# Selecting from films that contain palladium by maximum atomic spin moment

Find which of 9 films that contain palladium has a maximum atomic spin moment within 0.050 μB of 2.788 μB. Each candidate is calculated in turn, using LDA in GPAW. Structural relaxation had been carried out beforehand with PBEsol.

The following table lists the density of states near the Fermi level for each candidate, taken from earlier calculations.

```json
[
  {"candidate": "Co2PdPt(001)", "crystal structure": "–", "film": "9 Å, Pt at the surface", "DOS within 0.2 eV of the Fermi level (states/eV per atom)": 1.3},
  {"candidate": "Ni2PdPt(001)", "crystal structure": "–", "film": "9 Å, Pt at the surface", "DOS within 0.2 eV of the Fermi level (states/eV per atom)": 1.6},
  {"candidate": "CoPd(001)", "crystal structure": "–", "film": "9 Å, Pd at the surface", "DOS within 0.2 eV of the Fermi level (states/eV per atom)": 1.4},
  {"candidate": "NiPd(001)", "crystal structure": "–", "film": "9 Å, Pd at the surface", "DOS within 0.2 eV of the Fermi level (states/eV per atom)": 1.6},
  {"candidate": "Co2Pd3(111)", "crystal structure": "–", "film": "11 Å, Co at the surface", "DOS within 0.2 eV of the Fermi level (states/eV per atom)": 1.3},
  {"candidate": "Ni2Pd(100)", "crystal structure": "Immm", "film": "6.5 Å", "DOS within 0.2 eV of the Fermi level (states/eV per atom)": 1.9},
  {"candidate": "Fe2CoPd(110)", "crystal structure": "P4/mmm", "film": "3.8 Å", "DOS within 0.2 eV of the Fermi level (states/eV per atom)": 0.8},
  {"candidate": "Co3Pd2Ir(100)", "crystal structure": "–", "film": "8 Å, Ir at the surface", "DOS within 0.2 eV of the Fermi level (states/eV per atom)": 1.4},
  {"candidate": "Ni2Pd3(111)", "crystal structure": "–", "film": "11 Å, Ni at the surface", "DOS within 0.2 eV of the Fermi level (states/eV per atom)": 2.0}
]
```

Among films that contain palladium, a higher density of states near the Fermi level has mostly gone with a smaller maximum atomic spin moment in earlier results, and we use this to choose. The calculation for Ni2PdPt(001), taken first, gives 0.761 μB. Below target, so the next candidate has a lower density of states near the Fermi level. This is Co2PdPt(001), at 1.3 states/eV per atom, giving 1.874 μB. Too low, so Fe2CoPd(110) is tried next, with its lower density of states near the Fermi level of 0.8 states/eV per atom. Result: 2.812 μB. The result agrees with the target of 2.788 μB within the tolerance, so this is the crystal sought.